The aim here is a mean nearest-neighbour distance of 2.426 Å for BeSe (NiAs type), accurate to 0.003 Å, and the setting to vary is the pressure. All runs use HISS in the unnamed code. We should keep in mind that runs can only be made at the following settings: 0, 2, 4, 6 and 8 GPa.

The first calculation is done at 0 GPa. It gives 2.443 Å. The value so far is too high. Since pressure usually brings the atoms closer together, the next setting should lie on the side this indicates, and so we take 2 GPa, which gives 2.427 Å. With this the target of 2.426 Å is reached within the tolerance, and the search ends after two runs.